The question is which of 9 crystals that contain carbon has a Young's modulus of 99.26 GPa, within 10.00 GPa. The Young's modulus is calculated for one candidate at a time with PET-MAD-S 1.6 in UPET.

Earlier calculations already give the formation energy for every candidate, as listed here:

| candidate | structure | formation energy (eV/atom) |
|---|---|---|
| MgZn2C3N6 | C2/m | -0.38 |
| Hf3AlC | Cmcm | -0.67 |
| Si5SnC6 | P3m1 | -0.06 |
| Hf4CN2 | I-4m2 | -1.48 |
| WCS | C2/m | 0.23 |
| Sn5C3 | P-43m | 0.94 |
| Ti2SiC | R-3m | -0.83 |
| Zr4Hf2CN5 | C2/m | -1.85 |
| ZrHf2C2N | P3m1 | -1.45 |

Since earlier results for crystals that contain carbon show that a higher formation energy mostly comes with a lower Young's modulus, that relation is used to decide which candidate to try.

Starting with ZrHf2C2N, the calculation gives 396.73 GPa.

The result is too high, so a crystal whose formation energy is higher comes next. That is Sn5C3 (0.94 eV/atom), which gives 105.78 GPa.

This is the one we were after, which ends the search after two runs.